The question is which of 14 crystals that contain tungsten has a formation energy of -0.32 eV/atom, within 0.03 eV/atom. The formation energy is calculated for one candidate at a time with PBE+D3(BJ) in GPAW. Values of volume per atom, known for each candidate from previous calculations, are summarised in the following table.

| candidate | volume per atom (Å³) |
|---|---|
| TiWMo2Se8 (Pm) | 20.3 |
| NbVW2S8 (P3m1) | 17.5 |
| NbWSe3S (Cm) | 19.6 |
| Cu2WSe2S2 (P2) | 22.2 |
| W2Mo2Te3Se4S (Pm) | 21.0 |
| TiWO4 (P-6m2) | 11.4 |
| Ti2NbWS8 (P-6m2) | 18.1 |
| VW3Se6S2 (Pm) | 18.9 |
| ZrWTeS3 (P-6m2) | 20.4 |
| VW3Se4S4 (P-6m2) | 18.3 |
| WMoSe4 (C2/m) | 19.7 |
| WMoS4 (P2/m) | 17.0 |
| NbReW2S8 (P3m1) | 17.5 |
| W2Se3S (P-6m2) | 19.2 |

Earlier results for crystals that contain tungsten show that those with a larger volume per atom mostly have a higher formation energy. This was used to guide the choice of candidates.

WMoSe4 is calculated first, and its formation energy comes out as -0.62 eV/atom. The result is below the target. W2Mo2Te3Se4S, whose volume per atom is larger (21.0 Å³), is calculated next, and -0.49 eV/atom is obtained. Too low a value is found, so the search moves to a larger volume per atom. For Cu2WSe2S2, with 22.2 Å³, -0.34 eV/atom is obtained. With this, the sought crystal is found, and no further candidates were calculated.